### Crystals of three elements screened by maximum zone-centre phonon frequency without LO shift

This search looks among 8 crystals of three elements for a maximum zone-centre phonon frequency without LO shift of 333.1 cm⁻¹ within 10.0 cm⁻¹. Candidates are taken one by one, and each is calculated with RPBE in SIESTA 5.4.2. The following table collects the bulk modulus of the candidates, as obtained in earlier calculations.

| candidate | structure | bulk modulus (GPa) |
|---|---|---|
| ScAlO3 | R3c | 169.18 |
| LiLa2Rh2 | P4/mbm | 60.96 |
| MgSnAs2 | R3m | 38.79 |
| B2PN | P3m1 | 203.87 |
| HfNbC2 | P4/mmm | 261.86 |
| HfMoN2 | P-3m1 | 268.13 |
| MgSnN2 | P3m1 | 99.91 |
| Al4NiPt | I422 | 124.95 |

Among crystals of three elements, a higher bulk modulus has mostly gone with a higher maximum zone-centre phonon frequency without LO shift in earlier results. This guides which candidate to try next. We start with MgSnN2, which gives 622.8 cm⁻¹. Because the last result is too high, the next choice is MgSnAs2, a crystal with a lower bulk modulus (38.79 GPa). It gives 297.7 cm⁻¹. A linear estimate from the last two results places the target near a bulk modulus of 45.45 GPa. The nearest remaining candidate is LiLa2Rh2 (60.96 GPa), which yields 301.8 cm⁻¹. After three runs, we stop the search without having found the crystal we were looking for. The rule we followed, together with the values obtained so far, places the wanted bulk modulus between 60.96 GPa and 99.91 GPa. No candidate left on the list lies in that interval. The nearest value we obtained was 301.8 cm⁻¹, for LiLa2Rh2.